# The mean nearest-neighbour distance of ZrRu (CsCl type) as a function of pressure: search for the target value

For ZrRu (CsCl type), the pressure giving a mean nearest-neighbour distance of 2.7987 Å within 0.0040 Å is located with revPBE calculations in SIESTA. Results can be obtained at 0, 5, 10 and 20 GPa and at no intermediate or additional settings.

At 0 GPa, a value of 2.8457 Å is obtained. It is known that pressure usually brings the atoms closer together. With the current value too high, 10 GPa was therefore chosen next, and 2.7983 Å was obtained. The target of 2.7987 Å is thus met within the tolerance, and the search is concluded after two runs.